Here the target is a density of 12.217 g/cm³, within 0.300 g/cm³. There are 11 crystals of space group R-3m to choose from. We work through them one at a time with PBE in CP2K 2026.2. For each candidate we already have the mean atomic mass:

| candidate | mean atomic mass (u) |
|---|---|
| Y2ScAlN4 | 38.2 |
| SrZrAs2 | 82.2 |
| WMo3 | 117.9 |
| Nb5Al2C3 | 55.5 |
| Al4CoMo | 43.8 |
| LiRhO2 | 35.5 |
| ZrNb4C2N3 | 52.9 |
| Li5Sn2 | 38.9 |
| NaInS2 | 50.5 |
| ReW4 | 184.3 |
| Ti2Ge | 56.1 |

We use a rule from earlier results for crystals of space group R-3m. A higher mean atomic mass usually comes with a higher density. This guides the choice. Our first choice is Nb5Al2C3. The calculation gives 6.527 g/cm³. This is below the target. Next comes SrZrAs2, whose mean atomic mass is higher: 82.2 u. It gives 5.382 g/cm³. So SrZrAs2 moved us away from the target. The rule of thumb fails here, and the mean atomic mass is not the whole story. The search goes on. A higher mean atomic mass should bring the value up. So we try WMo3, at 117.9 u. The result is 12.368 g/cm³. This crystal meets the target of 12.217 g/cm³. The search is complete.